**Finding the biaxial strain in the (100) plane that gives Pd2SiGe (Pmn2_1) the wanted mean nearest-neighbour distance**

The goal is a mean nearest-neighbour distance of 2.447 Å for Pd2SiGe (Pmn2_1), within 0.002 Å. We change the biaxial strain in the (100) plane and calculate the mean nearest-neighbour distance with PBEsol, using GPAW. Only the settings -2, -1, 0, +1 and +2 % can be used for the runs.

We start at 0 %. The result is 2.462 Å. So far the result is too high. We use a known fact here: stretching a crystal usually moves its atoms apart. This points to -1 %, which gives 2.454 Å.

A linear estimate from the last two runs gives about -1.9 %. The nearest setting available is -2 %. There we get 2.447 Å. The result is within the tolerance. The search is done.